### Search among crystals that contain germanium for a specified formation energy

The question addressed here is which of 10 crystals that contain germanium reaches a formation energy of -2.00 eV/atom, with a tolerance of 0.08 eV/atom. It is answered by calculating the formation energy with PBE in CP2K, candidate by candidate. The table below shows the volume per atom of each candidate, as obtained in earlier calculations.

| candidate | structure | volume per atom (Å³) |
|---|---|---|
| TaRuGe | P4/nmm | 16.257 |
| ZrSiGe2O8 | Pmmm | 10.445 |
| SiGe2 | C2/m | 22.668 |
| V2SiGe | Pmmm | 13.841 |
| Si3Ge7 | Imm2 | 22.800 |
| SiGeO4 | P6_3mc | 19.296 |
| GeSn2P4 | P2_1/m | 28.478 |
| YNi2Ge2 | I4/mmm | 16.460 |
| Ge3Sn2Se5 | C2/m | 24.842 |
| SiGe2 | Pmn2_1 | 22.733 |

For crystals that contain germanium, previous results show a tendency for the formation energy to be higher where the volume per atom is larger. This is used to guide the search.

The first candidate is Si3Ge7, whose formation energy comes out as 0.01 eV/atom. That is too high, so the next candidate has a smaller volume per atom: ZrSiGe2O8, at 10.445 Å³. It gives -2.06 eV/atom. The result is within the tolerance, and the search ends with this crystal.